At which biaxial strain in the (110) plane does the mean nearest-neighbour distance of Sr2VIrO6 (I4/m) reach 2.0612 Å, within 0.0003 Å? Runs with PBE in VASP 6.6.1 answer this. The available settings are 0, +1, +2 and +3 %. No other setting can be run.

The first run, at 0 %, gives 2.0601 Å. It is known that stretching a crystal usually moves its atoms apart. Because the current value is too low, the next run used +2 % and obtained 2.0645 Å. The target lies between the results at 0 % and +2 %, so +1 % comes next. It gives 2.0618 Å. No setting reaches the target. The neighbouring settings 0 % and +1 % bracket 2.0612 Å, but neither result is within the tolerance. The closer one is +1 %, at 2.0618 Å, and a straight line between the two results would reach the target at about +0.6 %.